Lattice parameter a of SnSe (rock salt) as a function of share of Sn replaced by Pb

The task: find the share of Sn replaced by Pb at which the lattice parameter a of SnSe (rock salt) comes to 6.1055 Å, within 0.0070 Å. The runs use PBEsol in VASP 6.6.1. We may pick from 0, 25, 50, 75 and 100 %. No other setting can be run.

The first run, at 75 %, gives 6.0693 Å. That is too low. One run does not show which way to go. So a second run follows at 25 %. It gives 5.9958 Å. By a straight line through the last two points, the target lies at about 100 %. The run at 100 %, the nearest setting, gives 6.1036 Å. The result matches 6.1055 Å within the tolerance. We stop here.